Control of the strain normal to the plane of Al2S3 (R-3c) through the biaxial strain in the (0001) plane

At what biaxial strain in the (0001) plane does the strain normal to the plane of Al2S3 (R-3c) come to -1.0 %, within 0.2 %? Calculations with PBE in VASP provide the answer. Only a fixed set of settings could be run, namely -3, -1.5, +1.5 and +3 %.

My first calculation was made at -1.5 % and gave 0.9 %. The last result was too high, and because a crystal that is stretched in a plane usually gets thinner across it, the following run used +3 %. It returned -1.7 %.

A straight line through the last two runs reaches the target at about +1.8 %. The nearest available setting is +1.5 %, and it gave -0.9 %. This falls within the tolerance, and the search was complete.